Which of 15 crystals that contain selenium reaches an effective hole mass of 2.520 mₑ, within 0.090 mₑ? Candidates are calculated one after another with mBJ in VASP. The calculations used structures previously relaxed with PBEsol.

The table lists the band gap of every candidate, taken from earlier calculations.

| candidate | structure | band gap (eV) |
|---|---|---|
| BiSbSe3 | Cc | 0.6 |
| ZnHgSe2 | P3m1 | 1.0 |
| Mg3CdSe4 | P-43m | 3.3 |
| Mg4Zn4Se3S5 | R3m | 3.3 |
| Zn3Te2Se | I-4m2 | 2.3 |
| Na2CdSe2 | Ibam | 2.9 |
| Zn3TeSeS | P3m1 | 1.7 |
| In2Cu2SeS3 | C2 | 0.6 |
| Sr3SeO2 | P-3m1 | 2.9 |
| MgSeO4 | Cmcm | 5.5 |
| Mg2SeSO8 | Amm2 | 6.0 |
| Cd2HgSe3 | I-4m2 | 1.2 |
| HgPbSeS | P3m1 | 1.2 |
| Ca4Te3Se | Pm-3m | 2.2 |
| BeCd2Se3 | I-4m2 | 2.3 |

Earlier results for crystals that contain selenium show that those with a larger band gap mostly have a larger effective hole mass. This guides the choice of the next candidate. First run: Sr3SeO2, giving 0.782 mₑ. The result is below target. Next is Mg2SeSO8, with a larger band gap of 6.0 eV, giving 2.622 mₑ. A straight-line estimate gives a band gap of about 5.8 eV. Of the remaining candidates, MgSeO4 at 5.5 eV is nearest. Result: 2.540 mₑ. The target is met within the tolerance, and this crystal ends the search.